Finding the biaxial strain in the (100) plane at which CaBr2 (Pnnm) reaches a chosen density

Calculations with PBEsol in VASP are used to find out which biaxial strain in the (100) plane brings the density of CaBr2 (Pnnm) to 3.504 g/cm³, to within 0.007 g/cm³. It should be kept in mind that runs are possible only at -2.4, -1.2, 0, +1.2 and +2.4 %.

The search starts at 0 %, where the result is 3.464 g/cm³. The current result is too low. From physics it is known that stretching a crystal usually lowers its density. Following this, the next run used -2.4 % and gave 3.540 g/cm³. The last two results suggest, using a straight line, that the target lies at about -1.3 %. The run at -1.2 %, the nearest available setting, gives 3.501 g/cm³. With this value inside the tolerance, the search is finished.